## Selecting from crystals of space group R-3 that contain oxygen by minimum direct gap

Which of 11 crystals of space group R-3 that contain oxygen has a minimum direct gap of 3.631 eV, within 0.100 eV? We calculate the minimum direct gap with WC in GPAW 26.7.0, one candidate at a time. A prior relaxation with PBEsol supplies the structures used here.

For every candidate, the mean atomic mass is known in advance:

| candidate | mean atomic mass (u) |
|---|---|
| Y2ScAlO6 | 35 |
| Ba2SrTeO6 | 59 |
| LaCd2SbO6 | 58 |
| CaMgC2O6 | 18 |
| LaMg2SbO6 | 41 |
| ScAlGa2O6 | 31 |
| LiNbO3 | 30 |
| Li8PbO6 | 24 |
| LaZn2SbO6 | 49 |
| MgTiBi2O6 | 59 |
| Li8ZrO6 | 16 |

In crystals of space group R-3 that contain oxygen, a higher mean atomic mass usually comes with a smaller minimum direct gap, according to earlier results. The search relies on this. For LiNbO3, the first candidate, the calculation gives 3.948 eV. Since the value is too high, we choose ScAlGa2O6, whose mean atomic mass is higher at 31 u. Its result is 3.797 eV. That is too high, so the next candidate has a higher mean atomic mass: LaMg2SbO6, at 41 u. It gives 3.703 eV. The result matches the target of 3.631 eV within the tolerance. This is the crystal the search looks for.